Setting the strain normal to the plane of ZnSiN2 (R3m): a search over biaxial strain in the (0001) plane

ZnSiN2 (R3m): the biaxial strain in the (0001) plane is sought at which the strain normal to the plane equals -0.73 % within 0.08 %. Runs use PBE in GPAW 26.7.0. The available settings are limited to -1.6, -0.8, +0.8 and +1.6 %.

At -1.6 % the result is 0.78 %. The result so far is too high, and a crystal that is stretched in a plane usually gets thinner across it. This points to +0.8 %, which gives -0.38 %. The last two runs, joined by a straight line, put the target near +1.52 %. The run at +1.6 %, the closest setting available, gives -0.76 %. This is within tolerance. The search ends.